## Finding the share of Se replaced by Te that gives Nb2W2Se3S5 (Pm) the wanted volume per atom

To find the share of Se replaced by Te for which the volume per atom of Nb2W2Se3S5 (Pm) equals 19.0 Å³ within 0.1 Å³, we run a series of PBE+D3(BJ) calculations in VASP 6.6.1. The calculations are limited to a fixed set of settings, namely 0, 33.3, 66.7 and 100 %.

A first calculation at 66.7 % yields 20.2 Å³. This is too high, and a single run does not show which way to go, so a second run follows at 100 %. It gives 20.9 Å³.

A linear estimate through the two most recent results points to about 10 %. At 0 %, the nearest setting available, we get 19.0 Å³. That is within the tolerance, so the search stops here.